Screening crystals of space group P4/mmm for a target elastic constant C13

The question is which of 12 crystals of space group P4/mmm has an elastic constant C13 of 35 GPa, within 8 GPa. I calculate the elastic constant C13 for one candidate at a time with PBEsol in Quantum ESPRESSO. Earlier calculations give the following formation energy for the candidates.

```
candidate  formation energy (eV/atom)
NbCo2Rh                       -0.2812
TaNbMo2                       -0.1597
NbCo2Cu                       -0.0104
TiAl2Pt                       -0.7090
IrRu                          -0.0270
Ca2MgSbN                      -1.0275
Mg3ZnO4                       -2.4332
Zr2TiNbN4                     -1.7327
Ca2SO                         -2.3678
TaRh2Ir                       -0.6532
CaYSbS                        -1.5981
CuIr                           0.2781
```

Among crystals of space group P4/mmm, a higher formation energy has mostly gone with a higher elastic constant C13 in earlier results. I let this guide my choice.

My first calculation is for NbCo2Cu. It gives 144 GPa. The last value is too high. I continue with CaYSbS, whose formation energy of -1.5981 eV/atom is lower, and get 20 GPa. Too low. The next candidate has a higher formation energy: Ca2MgSbN (-1.0275 eV/atom). The result is 39 GPa. With this crystal the target is met, and I end the search after three runs.